One of 9 crystals of space group Pmn2_1 is to be found whose Young's modulus is 39.5 GPa, to within 5.0 GPa. PET-MAD-S 1.6 calculations in UPET 0.3.1 treat one candidate at a time. From earlier calculations, the candidates have the following volumes per atom:

| candidate | volume per atom (Å³) |
|---|---|
| ZrTiSi2 | 16.267 |
| GaAlAs2 | 22.892 |
| TiPtGe2 | 16.716 |
| GaAlN2 | 10.895 |
| MoTeSe | 21.738 |
| GaAlP2 | 20.435 |
| Li2AlCuN2 | 9.337 |
| HgCdTe2 | 35.400 |
| IrSbS | 19.500 |

For crystals of space group Pmn2_1, a larger volume per atom has mostly gone with a lower Young's modulus in earlier results, and the choice follows this.

1. First candidate: GaAlP2, with 121.7 GPa.
2. To lower the result, the next crystal has a larger volume per atom: GaAlAs2, 22.892 Å³, giving 100.0 GPa.
3. The result is above the target. A larger volume per atom is needed, so HgCdTe2 (35.400 Å³) comes next and gives 36.2 GPa.

This is the crystal sought, and the search stops here after three runs.